For ScGe (Cmcm), we want a mean nearest-neighbour distance of 2.6412 Å (within 0.0020 Å) and ask which biaxial strain in the (100) plane gives it. Calculations with PBEsol in VASP were used to find out. The runs were limited to -1, -0.5, 0, +0.5 and +1 %, so no other settings were available to us.

At 0 %, the result is 2.6656 Å. So far the value is too high. We know that stretching a crystal usually moves its atoms apart, so the next step was −0.5 %, which gave 2.6534 Å. From a straight line through the last two runs we expect the target at about −1.00 %. The nearest setting is −1 %, giving 2.6417 Å. This is close enough to 2.6412 Å, and we are done after three runs.

Here are all of the runs from this section, listed in the order they were carried out.

```
strain (%)  mean nearest-neighbour distance (Å)
0                                        2.6656
−0.5                                     2.6534
−1                                       2.6417
```